### Searching crystals with the antifluorite structure for a target band gap

Using VASP at the r2SCAN+D3(BJ) level, I search 9 crystals with the antifluorite structure for a band gap of 0.447 eV, with a tolerance of 0.100 eV, calculating one candidate at a time. Below, the candidates are listed with their mean atomic mass, which is already known.

```
candidate,mean atomic mass (u)
Ca2Si,36
In2Au,142
Mg2Sn,56
K2Se,52
Na2Te,58
Na2O,21
K2S,37
Al2Au,84
Ga2Au,112
```

Since earlier results for crystals with the antifluorite structure mostly pair a higher mean atomic mass with a smaller band gap, I use the mean atomic mass to pick which candidate to try.

The first candidate is Na2O, for which I obtain 2.781 eV. Too high. A crystal with a higher mean atomic mass comes next, namely Al2Au at 84 u, which gives 0.000 eV. Too low. A crystal with a lower mean atomic mass comes next, namely Na2Te at 58 u, which gives 2.773 eV. I stopped the search once no untried candidate remained with mean atomic mass between 58 u and 84 u, the range implied by my results and by the search rule. In total I made three runs. The closest I came was Al2Au's 0.000 eV.